**Search among crystals that contain titanium for a crystal with a set mean nearest-neighbour distance**

It is to be found which of 14 crystals that contain titanium reaches a mean nearest-neighbour distance of 2.07 Å to within 0.03 Å. For this, r2SCAN+D3(BJ) calculations in the unnamed code are run on one candidate at a time. Each candidate is listed below with its mean atomic mass, which was known beforehand.

| candidate | structure | mean atomic mass (u) |
|---|---|---|
| HfTiS4 | P-3m1 | 59.10 |
| TiWO5 | I4mm | 44.53 |
| TiReS4 | P-6m2 | 60.39 |
| ZrTiSe2S2 | P3m1 | 60.19 |
| TiNb2Re | P2/m | 104.97 |
| TiS5 | Cmcm | 34.69 |
| Zr2TiSnN4Cl4 | Fmm2 | 45.57 |
| TiO2 | rutile | 26.62 |
| SrMgTi2O6 | Fm-3m | 30.37 |
| Ti4BrN4Cl3 | Fmm2 | 36.15 |
| TiZn2SnO6 | R3 | 39.33 |
| TiSi2 | Fddd | 34.68 |
| Ti3TaSi4 | Pmmm | 54.61 |
| BaTiO3 | P4mm | 46.64 |

Among crystals that contain titanium, a higher mean atomic mass has mostly been found together with a larger mean nearest-neighbour distance in earlier results. The choice of the next candidate is guided by this.

A first calculation was made for TiZn2SnO6, giving 1.95 Å. Since the result was too low, BaTiO3 was chosen next for its higher mean atomic mass of 46.64 u. A value of 2.08 Å was obtained. Since this crystal meets the target, it is taken as the result of the search, which required two runs.